# Looking through films that contain lithium for the right electron affinity

I went looking among 16 films that contain lithium for one with an electron affinity of 1.2 eV (tolerance 0.2 eV), running GPAW 26.7.0 with HSE06@PBE on one candidate after another. I should mention that the geometries were relaxed beforehand with PBEsol. Here is the band gap for each candidate, taken from earlier calculations:

| candidate | crystal structure | film | band gap (eV) |
|---|---|---|---|
| Li2ZnGeO4(010) | C2/m | 5.8 Å | 4.5 |
| NaLiSb2Se4(010) | Cm | 14.3 Å | 0.6 |
| Na2Li2TeSe(11-20) | R3m | 7.1 Å | 3.0 |
| Na2Li3F5(001) | – | 10 Å, Na at the surface | 7.5 |
| Li2O(111) | antifluorite | 10.6 Å | 4.3 |
| LiNbS3(11-20) | R-3 | 6.1 Å | 2.0 |
| Li5BrCl4(010) | Immm | 5.1 Å | 6.0 |
| Sr2Li2TeC(100) | Pmn2_1 | 8.2 Å | 0.6 |
| Li2AlGaO4(010) | C2/m | 7.1 Å | 4.3 |
| LiAgF4(001) | P2_1/c | 4.0 Å | 3.8 |
| Li2S(111) | antifluorite | 16.4 Å | 4.4 |
| LiGaO2(11-20) | R-3m | 5.8 Å | 4.2 |
| Li2HCl(11-20) | R-3m | 5.0 Å | 4.3 |
| LiC(010) | Immm | 21.7 Å | 4.0 |
| LiBiO3(11-20) | R-3c | 10.8 Å | 1.2 |
| Li8Ag2O5(111) | – | 13 Å, Ag at the surface | 1.3 |

The choice was guided by earlier results on films that contain lithium: those with a larger band gap mostly have a smaller electron affinity.

The first crystal I calculated was Li2ZnGeO4(010), which gave 3.2 eV. The result exceeded the target, and a candidate with a larger band gap was chosen, Li5BrCl4(010) at 6.0 eV. This gave 1.2 eV. So this one fits, and I did not need to look further.